## Which of the crystals of space group P-3m1 that contain silicon has the desired mean nearest-neighbour distance

The aim of this search is to find which of 14 crystals of space group P-3m1 that contain silicon has a mean nearest-neighbour distance of 2.46 Å, within 0.04 Å. The mean nearest-neighbour distance is calculated with SevenNet-0 in SevenNet 0.13.0 for one candidate at a time. The table below lists the candidates together with their mean atomic mass, which is already known.

```
candidate   mean atomic mass (u)
FeNi3Si2                    48.0
YAl2Si2                     39.8
SiC2                        17.4
Co2PdSi6                    43.6
TiSiO4                      23.3
ZnPtSi2                     79.2
Co2RuSi6                    43.0
Ni3RuSi2                    55.6
K2Si2Ge2O7                  30.1
Co2NiSi6                    38.3
SiGeO4                      27.5
ZrHfIn2Si2                  92.6
SnSiO4                      35.1
CdCu2SiO4                   41.4
```

Among crystals of space group P-3m1 that contain silicon, earlier results show that those with a higher mean atomic mass mostly also have a larger mean nearest-neighbour distance. This trend guided the choice of candidates. Starting with Co2NiSi6, the calculated mean nearest-neighbour distance is 2.31 Å. With the result too low, FeNi3Si2 is chosen next for its higher mean atomic mass of 48.0 u. It gives 2.34 Å. A straight line through the last two results puts the target at a mean atomic mass of about 86.8 u. Of the remaining candidates, ZrHfIn2Si2 comes nearest, with 92.6 u, and it gives 2.82 Å. By a linear estimate from the last two runs, the target lies at a mean atomic mass of about 59.2 u. The calculation for the nearest remaining candidate, Ni3RuSi2 with 55.6 u, gives 2.38 Å. The value falls short of the target, and the search therefore moves to a higher mean atomic mass. For ZnPtSi2, with a mean atomic mass of 79.2 u, the result is 2.48 Å. This value meets the target within the tolerance, so this crystal is the one being looked for.